# A search over crystals of two elements for a set elastic constant C11

Exercise: which of 11 crystals of two elements has an elastic constant C11 of 595.86 GPa, within 10.00 GPa? The elastic constant C11 is calculated with PW91 in VASP, one candidate at a time.

From earlier calculations, each candidate has a known formation energy. The table gives them.

| candidate | formation energy (eV/atom) |
|---|---|
| CrSi2 (P6_222) | -0.3037 |
| FeRu (CsCl type) | 0.1924 |
| SiGe (zinc blende) | 0.0357 |
| VN (rock salt) | -1.0161 |
| HfRu (CsCl type) | -0.8045 |
| AlRu (CsCl type) | -0.6603 |
| SiC (zinc blende) | -0.2813 |
| TaNb (CsCl type) | 0.0013 |
| TiRu (CsCl type) | -0.7590 |
| HfN (rock salt) | -1.7964 |
| Nb3W (P4/mmm) | -0.0153 |

To choose, we look at earlier results for crystals of two elements. There, a lower elastic constant C11 mostly goes with a higher formation energy.

For SiGe, the first candidate, we get 129.29 GPa. The value falls short of the target. Next is HfN, with a lower formation energy, namely -1.7964 eV/atom. The calculation gives 588.87 GPa. This is the crystal sought. We found it after two runs.